To find which of 12 crystals of space group P3m1 comes within 4 GPa of a shear modulus of 16 GPa, I ran LDA in VASP for one candidate at a time. For each candidate, the volume per atom is known from previous calculations:

```
candidate,volume per atom (Å³)
AlGa2N3,10.82
Al2InP3,21.63
CaZnO2,13.94
Al2InAs3,24.07
Mg2ZnCdO4,12.47
HfSiC2,12.73
LuInN2,15.39
In3AsP2,25.67
Cd2TeSe,30.17
GaInSbAs,27.63
Zn3Te2Se,25.28
Y2Al3GaN6,10.25
```

Among crystals of space group P3m1, a larger volume per atom has mostly gone with a lower shear modulus in earlier results. That guided the choice here.

First candidate: In3AsP2, giving 32 GPa. That is too high, so the next candidate has a larger volume per atom: Cd2TeSe, at 30.17 Å³. It gives 15 GPa. This crystal is the one being sought, so the search ends after two runs.